The objective is a mean nearest-neighbour distance of 2.211 Å for Y2O3 (R-3c), to within 0.002 Å, by adjusting the biaxial strain in the (0001) plane. Each run is a PET-OMAD-S calculation in UPET. Only the following settings can be evaluated: -1.5, -0.75, 0, +0.75 and +1.5 %.

The search begins at 0 %, which gives 2.222 Å. At this stage the result is too high. It is known that stretching a crystal usually moves its atoms apart. The search therefore moves to −0.75 %, where the value is 2.211 Å. The result agrees with the target of 2.211 Å within the tolerance, so no further runs are needed.